This section determines the pressure at which the lattice parameter a of SiPbSb2 (R3m) reaches 3.688 Å, within 0.010 Å. The answer is obtained from LDA calculations in CP2K 2026.2. The available runs are restricted to the settings 0, 1, 2 and 4 GPa.

The first run, at 0 GPa, gives 4.100 Å. As the current value is too high and pressure usually shortens the lattice parameters, the search moves to 1 GPa. The result there is 3.691 Å. The value is within the tolerance of the target, so the search stops here, after two runs in total.